### Selecting from crystals that contain titanium by density

Which of 11 crystals that contain titanium has a density of 6.159 g/cm³, within 0.100 g/cm³? The density is calculated for one candidate at a time with optB88-vdW in SIESTA. The mean atomic mass of each candidate is already known and is listed below.

```
candidate   structure  mean atomic mass (u)
Ti2SeSO         P-6m2                 44.55
TiMoSi4          F222                 42.69
Ti2NbMoO8        C2/m                 34.38
Sr2TiBiO6      P4/mmm                 52.81
HfTi3O8         I-42m                 37.51
Ti2Pd          I4/mmm                 67.38
HfTiO4          P-4m2                 48.39
TiMo             Cmmm                 71.91
ZrTi2TaSi4       Cmmm                 60.03
TiZn2GeO6          R3                 34.73
ZrTiS4          P-3m1                 44.56
```

The selection is guided by a trend seen in earlier results for crystals that contain titanium: those with a higher mean atomic mass tend to have a higher density.

The first result, for TiMo, is 7.491 g/cm³. The last value being too high, ZrTi2TaSi4 follows, with a lower mean atomic mass of 60.03 u. It returns 6.150 g/cm³. This candidate satisfies the target within the tolerance, which completes the search after two runs.